The task is to find out at which biaxial strain in the (0001) plane the volume per atom of Hf2SeS3 (P3m1) equals 23.22 Å³, within 0.10 Å³, using calculations with PBE+D3(BJ) in GPAW. We can only run the calculations at the following settings: -3, -1.5, 0, +1.5 and +3 %. Values in between are not available.

The first run, at 0 %, gives 22.21 Å³.

The value so far is too low. Since stretching a crystal usually gives it more volume, the next run uses +3 %, and it gives 23.25 Å³. This result is within the tolerance, and we are done after two runs.